For Nb2MoO8 (Cmm2), the pressure giving a density of 4.45 g/cm³, with a tolerance of 0.01 g/cm³, was searched for. The calculations were carried out at the PET-OMat-S level using UPET. Calculations can be performed only at the following settings: 0, 2.5, 5 and 7.5 GPa.

The search was started at 5 GPa. The result was 4.39 g/cm³. A value that is too low has been obtained up to this point. Since pressure raises the density, the setting 7.5 GPa is selected next, and the result is 4.45 g/cm³. This lies within the tolerance, and the search is ended.